Finding a target formation energy among crystals of space group I4_1/amd

Among 13 crystals of space group I4_1/amd, we look for a formation energy of −0.6710 eV/atom, within 0.1000 eV/atom. Calculations with PBE in VASP test the candidates one after another.

Earlier calculations give the mean nearest-neighbour distance of each candidate. The table lists them.

| candidate | mean nearest-neighbour distance (Å) |
|---|---|
| FeB | 1.968 |
| ZrH2 | 1.975 |
| TaGaO4 | 1.863 |
| TaBO4 | 1.578 |
| Ti2N | 2.052 |
| NaBiO2 | 2.424 |
| CuPt | 2.698 |
| InAlN2 | 2.058 |
| YInN2 | 2.329 |
| Cr2CuO4 | 1.984 |
| NbBO4 | 1.576 |
| ScPO4 | 1.658 |
| CsReS4 | 2.441 |

Among crystals of space group I4_1/amd, a larger mean nearest-neighbour distance mostly goes with a higher formation energy. Earlier results show this. We use it to pick the next candidate. First up: NaBiO2, with a formation energy of −1.3433 eV/atom. Below target, so the search turns to a larger mean nearest-neighbour distance. CuPt has 2.698 Å and gives −0.0975 eV/atom. A straight line through the last two results puts the target at a mean nearest-neighbour distance of about 2.572 Å. Of those left, CsReS4 comes nearest, at 2.441 Å. It gives −0.5771 eV/atom. Close enough. This is the crystal with a result near −0.6710 eV/atom, and no more candidates are needed.